One at a time, 12 crystals of space group Cmmm are calculated with r2SCAN in VASP until one reaches a mean nearest-neighbour distance of 2.6838 Å, within 0.0400 Å.

For guidance, the mean atomic mass of each candidate is given here.

```
candidate    mean atomic mass (u)
Pt6Si2Ge                      144
LaCu2Pt3                      142
In3CoNi2                       87
Sr2Br2O                        70
Zr4CN                          65
TiSiO4                         23
WSi3O8                         33
TaInO4                         60
Ti2Al6CuPt3                    76
TaNb3O8                        49
GeSnSe4                        85
TiSnSe4                        80
```

In earlier results for crystals of space group Cmmm, those with a higher mean atomic mass mostly have a larger mean nearest-neighbour distance. The choice of candidate follows this trend.

First calculated is TiSnSe4: 2.5739 Å. Below the target. Next is In3CoNi2, whose mean atomic mass is higher at 87 u, giving 2.5855 Å. A higher mean atomic mass should raise the result, so LaCu2Pt3 (142 u) follows and gives 2.6787 Å. That matches the target of 2.6838 Å, so this is the crystal sought. The search ends after three runs.